The aim is to find the strain along [110] under uniaxial stress at which the transverse strain of TaNb3B4 (Pm-3m) equals 0.21 %, within a tolerance of 0.04 %. The calculations use PBEsol in the unnamed code. The set of settings at which calculations were possible is limited to -1.6, -0.8, +0.8 and +1.6 %.

The first calculation, at +0.8 %, gives -0.21 %. The search has so far produced a value that is too low. As a crystal that is stretched in one direction usually shrinks across it, the next run is made at -0.8 %, which returns 0.21 %. Since this agrees with the target of 0.21 % to within the tolerance, the search concludes after two runs.